For WMoSe4 (P-6m2), we search for the biaxial strain in the (0001) plane that yields a volume per atom of 21.64 Å³, allowing a deviation of 0.06 Å³. Each trial is a calculation with PET-MAD-S 1.6+D3(BJ) in UPET 0.3.1. For this question we are restricted to runs at -1.2, 0, +1.2 and +2.4 %.

Starting at 0 %, we obtain 20.76 Å³. The result up to this point is too low. It is known that stretching a crystal usually gives it more volume, so the setting has to be shifted accordingly, and with +2.4 % the calculation gives 21.61 Å³. That is within the tolerance around the target of 21.64 Å³, which brings the search to an end.